Finding the biaxial strain in the (0001) plane that gives BP (wurtzite) a target c-axis lattice thermal conductivity at 300 K

We ask at which biaxial strain in the (0001) plane the c-axis lattice thermal conductivity at 300 K of BP (wurtzite) reaches 408 W/(m K), within 5 W/(m K). We answer this with PBEsol calculations in GPAW 26.7.0. Calculations are available only at -1, 0, +1 and +2 %.

We start at 0 %. This gives 380 W/(m K). The result lies below the target. A second run at −1 % is needed to find the direction. It yields 409 W/(m K). At −1 %, we obtain 409 W/(m K). This satisfies the target of 408 W/(m K). An interpolation between the runs places exactly 408 W/(m K) near −0.97 %.